### Search among crystals that contain indium for a target shear modulus

The question was which of 13 crystals that contain indium has a shear modulus of 18.5 GPa, within 4.0 GPa. We calculated the shear modulus for one candidate at a time with PBE in VASP.

The table below lists the volume per atom of each candidate, taken from earlier calculations.

<table>
<tr><th>candidate</th><th>volume per atom (Å³)</th></tr>
<tr><td>InBN2 (P-4m2)</td><td>10.2</td></tr>
<tr><td>In2Cd (antifluorite)</td><td>28.7</td></tr>
<tr><td>AlIn3N4 (Pm-3m)</td><td>12.1</td></tr>
<tr><td>In2Au (antifluorite)</td><td>25.0</td></tr>
<tr><td>Al2In2SbAsP2 (Pmm2)</td><td>26.3</td></tr>
<tr><td>YAl2InN4 (P3m1)</td><td>13.8</td></tr>
<tr><td>ScAl2InN4 (P-42m)</td><td>12.8</td></tr>
<tr><td>In4Sb3As (P-43m)</td><td>34.7</td></tr>
<tr><td>AlInB2N4 (Pm)</td><td>10.5</td></tr>
<tr><td>LiInTe2 (I-42d)</td><td>34.1</td></tr>
<tr><td>GaIn2P3 (P3m1)</td><td>24.6</td></tr>
<tr><td>NaInS (P4/mmm)</td><td>27.9</td></tr>
<tr><td>YIn2N3 (Immm)</td><td>13.6</td></tr>
</table>

Earlier results had shown that, for crystals that contain indium, the volume per atom and shear modulus mostly move in opposite directions, a larger volume per atom going with a lower shear modulus. This informed the choice. The first candidate was ScAl2InN4, and its shear modulus came out as 69.8 GPa. This was too high, so a crystal with a larger volume per atom came next: In2Au, whose volume per atom is 25.0 Å³. It gave 17.9 GPa. It was within the tolerance, so this crystal was the one sought and the search stopped.